Matching a target band gap within crystals of space group P2/m

Which of 11 crystals of space group P2/m has a band gap of 2.08 eV, within 0.10 eV? Band gap is calculated one candidate at a time with HSE06 in the unnamed plane-wave code. All structures had been relaxed with PBE+D3(BJ) before these calculations. The candidates, with mean atomic mass as already known:

| candidate | mean atomic mass (u) |
|---|---|
| VSnSe4 | 80.92 |
| PtSnS4 | 73.67 |
| Lu2PBrCl2 | 88.62 |
| ZrHfSe4 | 97.60 |
| Sc2PBrCl2 | 45.28 |
| In4Te3S3 | 93.83 |
| GaBiTe4 | 131.52 |
| NbGaTe4 | 112.17 |
| HfPtSe4 | 114.91 |
| HfPtS4 | 83.64 |
| AlCuCl4 | 38.72 |

Among crystals of space group P2/m, a higher mean atomic mass has mostly gone with a smaller band gap in earlier results. The choice follows this. Beginning with HfPtS4, the result is 1.34 eV. The value lies below the target, and a candidate with a lower mean atomic mass is taken: PtSnS4 (73.67 u), which gives 1.35 eV. The result is too low, so Sc2PBrCl2 follows, its mean atomic mass lower at 45.28 u. Result 2.12 eV. This crystal lies within tolerance of the target, and the search is complete.